### Setting the lattice parameter a of HgO (C2/c) by adjustment of the pressure

The question is at which pressure the lattice parameter a of HgO (C2/c) reaches 6.1988 Å, to within 0.0100 Å. Calculations with VASP at the rVV10 level are used to answer it. Calculations are, however, available only at 0, 1.5, 3, 4.5 and 6 GPa, so the answer must be drawn from these settings alone.

At 0 GPa, the calculation yields 6.4447 Å. It is known that pressure usually shortens the lattice parameters. As the result obtained so far is too high, the search moves accordingly to 1.5 GPa, where the value is 6.3670 Å. A linear estimate from the last two points places the target near 4.7 GPa, so the next run is at 4.5 GPa, the closest setting available. It gives 6.2478 Å. On a linear estimate, the target should be met at approximately 5.7 GPa. The closest setting on offer is 6 GPa, and there the result is 6.2012 Å. The result lies within the tolerance, so no further runs are needed.